The Drude plasma energy of Ti (hcp) was to be brought to 3.923 eV, within 0.005 eV, by choice of the biaxial strain in the (0001) plane. The runs used PBEsol in the unnamed code. Runs were possible only at the following settings: -1.6, -0.8, 0, +0.8 and +1.6 %.

At +0.8 %, the first run gave 3.961 eV.
Too high so far. One run alone could not show the direction, and a second was made at +1.6 %, with 3.962 eV.
Since the last step went the wrong way, −0.8 %, on the opposite side, was tried next. It gave 3.922 eV.
This was close enough to 3.923 eV, and the search was closed after three runs.
Interpolation between the runs put the exact value of 3.923 eV at about −0.759 %.